Out of 12 crystals of space group C2/m, which one has a Debye temperature of 550.3 K, within 10.0 K? We calculate Debye temperature one candidate at a time with PET-MAD-S 1.6 in UPET 0.3.1. Earlier calculations give us the mean nearest-neighbour distance for each candidate, listed here:

```
candidate	mean nearest-neighbour distance (Å)
MgZn2C3N6	1.4620
Mg5Al2	2.8639
Pb5Te4Se	3.1963
HfTiMo2S8	2.4354
Cd2P2O7	1.6585
AlGaW2B2	2.1622
Zn3CdF8	2.0323
Y6AlInN8	2.3304
Na2AlCoO4	2.0188
Mg5AlIn	2.8883
W2SiGeO8	1.8356
NbW2Mo3	2.7388
```

Here's a helpful pattern: among crystals of space group C2/m, the mean nearest-neighbour distance and the Debye temperature tend to move in opposite directions. A larger mean nearest-neighbour distance mostly means a lower Debye temperature.

We begin with Mg5AlIn and get a Debye temperature of 346.9 K. Too low. Next is Y6AlInN8, whose mean nearest-neighbour distance is smaller at 2.3304 Å, and it gives 546.2 K. That matches the target of 550.3 K within the tolerance, so this crystal is the one we wanted.